We calculate the volume per atom of 11 crystals of four elements one by one with MACE-MPA-0 in MACE 0.3.16 until one reaches 13.63 Å³ within 0.40 Å³.

We start from the known mean atomic mass of the candidates, listed below.

| candidate | structure | mean atomic mass (u) |
|---|---|---|
| La2TiFeO6 | Fm-3m | 47.8 |
| Ba4Ti5PbO15 | P4/mmm | 49.4 |
| TiNbV2O8 | Pm | 30.9 |
| Ti2CrAl12Mo | P4/mmm | 35.5 |
| Al3InAs3P | R3m | 56.4 |
| TiTa2NbO8 | P-1 | 52.6 |
| PdPt3Ir2Si3 | Amm2 | 128.9 |
| Ti4FeCoIr2 | R-3m | 86.3 |
| Eu2Rh4Si3As | Amm2 | 87.5 |
| Hf2Cd3SnO9 | P3m1 | 63.8 |
| ZnSnTeC | R3m | 80.9 |

For crystals of four elements, earlier results link a higher mean atomic mass to a mostly larger volume per atom, and the search relies on this link.

We calculate TiTa2NbO8 first and obtain 11.82 Å³. The value falls short of the target, so we move to Hf2Cd3SnO9, whose mean atomic mass of 63.8 u is higher. It gives 13.83 Å³. This crystal is the one the search looks for, so it ends here.